Searching crystals that contain tellurium for a wanted band gap

Here it is shown how one of 11 crystals that contain tellurium can be found with a band gap within 0.100 eV of 2.978 eV. Each calculation is made with HSE06 in the unnamed code and covers a single candidate. The structures were not relaxed in these calculations. They had already been relaxed with r2SCAN. The mean atomic mass of each candidate is already known and is listed in the following table.

| candidate | structure | mean atomic mass (u) |
|---|---|---|
| TeO3 | R-3c | 43.9 |
| Zn4TeSe3 | Pm-3m | 78.3 |
| LiGaTe2 | P3m1 | 83.0 |
| Zn3TeS2 | P3m1 | 64.6 |
| Cd5Te4Se | R3m | 115.1 |
| MgGe2TeO6 | Fm-3m | 39.3 |
| Ga2TlCuTe4 | I-42m | 114.7 |
| Mg4Te3Se | Pm-3m | 69.9 |
| CdCu2SiTe3Se | Cm | 91.2 |
| MgSn2Pb3Te6 | C2/m | 137.4 |
| LiInTe2 | P3m1 | 94.2 |

The choice of candidates can be guided by earlier results for crystals that contain tellurium. In those, the band gap was mostly smaller when the mean atomic mass was higher.

A value of 3.402 eV is obtained for MgGe2TeO6, the first candidate.

The result lies above the target. For this reason Zn3TeS2 is taken next, as its mean atomic mass is higher (64.6 u). A value of 1.264 eV is obtained.

If a straight line is drawn through the last two results, the target is expected at a mean atomic mass of about 44.3 u. The closest candidate left is TeO3 (43.9 u), for which 2.929 eV is obtained.

This crystal is therefore the one that was looked for, and the search is complete.